The task is to find one of 10 crystals that contain arsenic whose estimated Vickers hardness is 5.3 GPa, within 0.1 GPa. The estimated Vickers hardness is obtained from calculations with PBEsol in the unnamed code, made for a single candidate at a time. The formation energy of each candidate is already known from earlier calculations and is listed in the following table.

| candidate | structure | formation energy (eV/atom) |
|---|---|---|
| AlGaInAs3 | P3m1 | −0.29 |
| Al3InSb3As | R3m | −0.15 |
| Al2In4AsP5 | Pmm2 | −0.31 |
| Ga2AsP | Pmn2_1 | −0.36 |
| GaIn2SbAs2 | I-4m2 | −0.14 |
| Ga6AsPN4 | P3m1 | −0.25 |
| AlGa5As2P4 | Cm | −0.39 |
| GaAl3As4 | P3m1 | −0.40 |
| GaIn3As4 | Amm2 | −0.21 |
| Al7As6P | R3 | −0.46 |

Earlier results for crystals that contain arsenic show that those with a higher formation energy mostly have a lower estimated Vickers hardness. This guides the choice among the candidates. For the first candidate, AlGa5As2P4, the estimated Vickers hardness is found to be 7.3 GPa. To bring the result down, a crystal with a higher formation energy is chosen, namely AlGaInAs3 at −0.29 eV/atom, and it yields 5.3 GPa. This is the crystal that was sought, and the search ends here.